HfTe2 (Fd-3m): finding the thickness of a film with (001) faces that gives the wanted electron affinity

The task: find the thickness of a film with (001) faces at which HfTe2 (Fd-3m) has an electron affinity of 4.5 eV, within 0.1 eV. We use r2SCAN in the unnamed plane-wave code for each run. Pick from 5.6, 8.4, 11.3 and 14.1 Å. Those are the only settings we can run.

First run: at 8.4 Å, we get 4.9 eV.

Too high. We do not yet know which way the setting should move. A second run at 11.3 Å gives 5.0 eV.

The last change went the wrong way. So we switch sides and run at 5.6 Å. The result is 4.5 eV.

That falls within the tolerance. We are done after three runs.